Search for the biaxial strain in the (0001) plane that gives Al2AsP (R3m) the wanted volume per atom

At which biaxial strain in the (0001) plane does the volume per atom of Al2AsP (R3m) reach 21.859 Å³, within 0.030 Å³? This was determined with PET-MAD-S 1.6 calculations in UPET. At -1, -0.5, 0, +0.5 and +1 %, and at no other setting, runs could be performed.

At 0 %, the initial value is 21.696 Å³. So far the result is too low, and stretching a crystal usually gives it more volume. The search therefore moves to +1 %, where the value is 22.035 Å³. A straight line through the last two runs reaches the target at about +0.48 %. The nearest available setting is +0.5 %, which gives 21.867 Å³. With this value inside the tolerance, the search is complete.

Listed in the following table, in the order in which they were carried out, are all runs described above.

| strain (%) | volume per atom (Å³) |
|---|---|
| 0 | 21.696 |
| 1 | 22.035 |
| 0.5 | 21.867 |